Using RPBE in SIESTA, we vary the strain along [1-100] under uniaxial stress for Hf2Ta3C5 (R-3m) until its density comes to 13.485 g/cm³, within 0.008 g/cm³. We can run the calculations at -1, -0.5, 0, +0.5 and +1 %, and at no other settings.

Starting at 0 %, we get 13.440 g/cm³. Because stretching a crystal usually lowers its density, a value that is too low calls for −1 % next. This run gives 13.519 g/cm³. From the last two runs, a linear estimate places the target at about −0.57 %. At −0.5 %, the nearest available setting, we obtain 13.480 g/cm³. This result is close enough to 13.485 g/cm³, so we stop here.